Calculations with PBEsol in GPAW 26.7.0 search 11 crystals that contain phosphorus for a minimum optical phonon frequency of 67 cm⁻¹, within 9 cm⁻¹. One candidate is calculated at a time.

The table lists the candidates with their bulk modulus. The values come from earlier calculations.

| candidate | structure | bulk modulus (GPa) |
|---|---|---|
| LuCoCuP2 | I-4m2 | 161 |
| FeP2 | Pnnm | 200 |
| Cs2Mg2SbP | P4mm | 21 |
| CsTlP2S6 | Imm2 | 10 |
| Al2InSbP2 | Cm | 68 |
| Cd2PI | P3m1 | 28 |
| Co2P | antifluorite | 248 |
| Al3PN2 | I-4m2 | 147 |
| In3AsP2 | Imm2 | 64 |
| Al2InAsP2 | Imm2 | 76 |
| B2PN | P3m1 | 225 |

The search was guided by earlier results for crystals that contain phosphorus. In these, the minimum optical phonon frequency is mostly higher where the bulk modulus is higher.

The search starts with In3AsP2. The result is 56 cm⁻¹.

The result is too low. The next crystal, Al2InAsP2, has a higher bulk modulus of 76 GPa. It yields 78 cm⁻¹.

The value is too high. The search moves to a lower bulk modulus. Al2InSbP2, with 68 GPa, gives 65 cm⁻¹.

The crystal meets the condition. The search took three runs.